This entry records a search over pressure for Mg2GeSnO6 (R3). The target is a volume per atom of 10.765 Å³, within 0.030 Å³, and each run is a SevenNet-0 calculation in SevenNet. The available runs cover 0, 2, 4 and 8 GPa and nothing in between.

At 8 GPa the result is 10.379 Å³.

With the value too low, I used what is known from physics: pressure lowers the volume per atom. That pointed me to 2 GPa, and the run gave 10.757 Å³.

That is close enough, so no further runs were needed.